**Mean nearest-neighbour distance of PbTiO3 (P4mm) as a function of biaxial strain in the (001) plane**

This section determines the biaxial strain in the (001) plane at which the mean nearest-neighbour distance of PbTiO3 (P4mm) reaches 2.0123 Å, within 0.0020 Å, using PBEsol calculations in the unnamed plane-wave code. Calculations are available only at the settings -2, -1, 0, +1 and +2 %.

At 0 %, the initial run gives 1.9905 Å. Physical reasoning fixes the next step. The present value is too low, and stretching a crystal usually moves its atoms apart, so the search continues with +2 %, giving 2.0112 Å. This satisfies the tolerance, which concludes the search.